## Screening crystals that contain barium for one particular formation energy

The task is to find, among 12 crystals that contain barium, one with a formation energy of −0.538 eV/atom, give or take 0.100 eV/atom. Each candidate is calculated in turn with PBEsol in GPAW. The following table shows the volume per atom of each candidate. These values come from earlier calculations.

\begin{tabular}{lrr}
\hline
candidate & structure & volume per atom (Å³) \\
\hline
Ba2NbVO6 & P4/mmm & 12.93 \\
BaHf2W2S6 & P4/mmm & 19.67 \\
BaMn2Sb2 & I4/mmm & 24.63 \\
BaAl2Ga2 & C2/m & 22.56 \\
BaTiAl2O6 & R32 & 10.77 \\
BaSr2Zr3O9 & P-3m1 & 14.22 \\
BaSrHfTiO6 & Pmm2 & 13.33 \\
BaAl2SnO6 & P4/mmm & 10.76 \\
BaBiSe2Br & I4mm & 34.65 \\
Ba2SrWO6 & R-3 & 15.65 \\
BaLaSi4 & P6/mmm & 22.72 \\
BaGeSO2 & P4/mmm & 15.64 \\
\hline
\end{tabular}

Earlier results for crystals that contain barium show a pattern. Those with a larger volume per atom mostly have a higher formation energy. That helps steer the search.

The search opens with BaTiAl2O6. Its formation energy is −2.737 eV/atom. The result falls short. We turn to a crystal with a larger volume per atom: BaLaSi4, at 22.72 Å³. Its result is −0.539 eV/atom. This crystal is the one the search was looking for.